## Screening crystals that contain silicon by minimum direct gap

The question was which of 11 crystals that contain silicon has a minimum direct gap of 4.56 eV, within 0.20 eV. The minimum direct gap had to be calculated with HSEsol in VASP for one candidate at a time. Before these calculations, the structures were relaxed with PBE.

Each candidate's mean atomic mass, known in advance, is given below:

| candidate | structure | mean atomic mass (u) |
|---|---|---|
| In2SiGeO7 | Cm | 40.21 |
| Ti3Si3N8 | Pm | 24.28 |
| MoSi2 | P6_222 | 50.71 |
| ZrSiO4 | P2 | 30.55 |
| SiC | P6_3mc | 20.05 |
| Si11Ge | P-4m2 | 31.80 |
| SiGeO4 | P6_3 | 27.45 |
| ZnSiN2 | P3m1 | 30.37 |
| Si2Ge | P3m1 | 42.93 |
| Si2Ge | I-4m2 | 42.93 |
| SiO2 | P6_3/mmc | 20.03 |

In earlier results for crystals that contain silicon, the mean atomic masses and minimum direct gaps mostly move in opposite directions, a higher mean atomic mass going with a smaller minimum direct gap. I used this when choosing among the candidates.

I began with SiO2, whose minimum direct gap came out as 7.16 eV. This value is too high. A higher mean atomic mass was called for, so I chose Si11Ge, at 31.80 u, which gave 1.18 eV. A straight line through the last two results puts the target at a mean atomic mass of about 25.15 u. Of the candidates left, Ti3Si3N8 comes nearest, at 24.28 u, and it gave 3.14 eV. The result being too low, the next candidate was SiC, which has a lower mean atomic mass (20.05 u). It gave 4.34 eV. I regret that the search ended without finding a crystal that meets the requirement. By the rule that guided it and by the results obtained, the mean atomic mass of the wanted crystal should fall between 20.03 u and 20.05 u. No untried candidate lies in that interval. Of all the crystals computed, SiC came closest, with 4.34 eV.